**Matching a wanted substitution energy with one of the point defects in crystals that contain aluminium**

The task: among 13 point defects in crystals that contain aluminium, find one with a substitution energy of 2.4 eV, within 0.1 eV. Each candidate takes an LDA calculation in VASP 6.6.1, run one after another. From earlier calculations we already know the change in volume per atom for each candidate:

\begin{tabular}{lrrr}
\hline
candidate & crystal structure & defect & change in volume (\%) \\
\hline
CrAl2Fe & P4/mmm & W-doped, cell of 32 atoms & 0.9 \\
AlN & wurtzite & Ge-doped, cell of 36 atoms & 1.6 \\
BaAlSi & P-6m2 & La-doped, cell of 24 atoms & -2.9 \\
Al4InSbAs4 & Imm2 & Zn-doped, cell of 30 atoms & -0.5 \\
Al5BP2N4 & P3m1 & S-doped, cell of 48 atoms & -0.1 \\
AlRh3 & P6\_3/mmc & Cd-doped, cell of 24 atoms & 1.5 \\
AlCu & R-3m & Fe-doped, cell of 32 atoms & -0.9 \\
AlIn2Sb2As & Imm2 & Ge-doped, cell of 30 atoms & 0.6 \\
Al3AsP2 & Imm2 & Pb-doped, cell of 30 atoms & 2.5 \\
AlInAsP & R3m & Zn-doped, cell of 28 atoms & -2.1 \\
AlGa4As3P2 & R3m & Sb-doped, cell of 30 atoms & 1.7 \\
InAlSb2 & R3m & Ge-doped, cell of 28 atoms & 0.8 \\
Al4Ni2AgRu & P4/mmm & Cu-doped, cell of 32 atoms & -1.4 \\
\hline
\end{tabular}

In earlier results for point defects in crystals that contain aluminium, the substitution energy mostly rises with the change in volume per atom, so a larger change in volume per atom points to a higher substitution energy. This guides our choice.

The first candidate is Ge-doped InAlSb2, with a substitution energy of 1.1 eV. Too low. We pick a crystal with a larger change in volume per atom, Pb-doped Al3AsP2 (2.5 %), and get 2.4 eV. This crystal meets the target within the tolerance, and the search ends after two runs.